# Searching crystals of four elements for a target band gap

Among 11 crystals of four elements, we want one whose band gap is 5.23 eV, within 0.10 eV. The band gap is calculated for each candidate in turn, with PBEsol in ABINIT. We already have the volume per atom of every candidate from earlier calculations. The table sums it up.

```json
[
  {"candidate": "BAsPN", "structure": "P3m1", "volume per atom (Å³)": 13.740},
  {"candidate": "GaIn2Sb2N", "structure": "P3m1", "volume per atom (Å³)": 25.656},
  {"candidate": "Li3Al2GaO6", "structure": "C2/m", "volume per atom (Å³)": 8.294},
  {"candidate": "Li2ZrTeO6", "structure": "R3", "volume per atom (Å³)": 10.766},
  {"candidate": "CaY2Te2Se2", "structure": "P2/m", "volume per atom (Å³)": 30.446},
  {"candidate": "GaInSbAs", "structure": "P3m1", "volume per atom (Å³)": 28.548},
  {"candidate": "ScAl2InN4", "structure": "R3m", "volume per atom (Å³)": 10.098},
  {"candidate": "Mg2ZnCdSe4", "structure": "P3m1", "volume per atom (Å³)": 25.698},
  {"candidate": "SrZn2AsP", "structure": "P3m1", "volume per atom (Å³)": 20.790},
  {"candidate": "TiSnPb2O6", "structure": "Pmm2", "volume per atom (Å³)": 13.172},
  {"candidate": "Sr2TiSnO6", "structure": "Fm-3m", "volume per atom (Å³)": 12.560}
]
```

The choice is guided by earlier results for crystals of four elements, where a larger volume per atom usually came with a smaller band gap.

The first candidate is Li2ZrTeO6, and its band gap comes out at 2.84 eV. Too low. Next is Li3Al2GaO6, whose volume per atom is smaller at 8.294 Å³, and it gives 5.23 eV. That matches the target of 5.23 eV, and the search ends with this crystal.